Finding the pressure at which FeC5O5 (C2/c) reaches a wanted lattice parameter a

At which pressure does the lattice parameter a of FeC5O5 (C2/c) reach 11.08 Å, within 0.05 Å? We answer this with HSE06+D3 calculations in VASP 6.6.1. Runs can be performed at 0, 1.5, 3 and 6 GPa, but not at any intermediate setting.

Our first run is at 1.5 GPa and gives 11.32 Å. Because pressure usually shortens the lattice parameters, a value that is too high points toward 6 GPa. That run gives 10.82 Å. The last two runs suggest, on a straight line, a setting of about 3.7 GPa. We use 3 GPa and get 11.10 Å. This is within the tolerance, so the search ends here after three runs.